The question was at which biaxial strain in the (0001) plane the minimum optical phonon frequency of AlGaPN (P3m1) would come to 63.74 cm⁻¹, with a tolerance of 0.70 cm⁻¹. Calculations with PET-OMat-S+D3(BJ) in UPET were used to answer it. Runs could be carried out only at -3, -2, -1 and 0 %.

At 0 %, the first calculation gave 60.65 cm⁻¹. The first result, obtained at the end of the available range, was too low. Only one direction was left to search, and -1 % was tried next. It gave 61.04 cm⁻¹.

That moved toward the target without reaching it, and we continued to -2 %, which gave 63.56 cm⁻¹. This was close enough to the target, and we stopped the search at that point.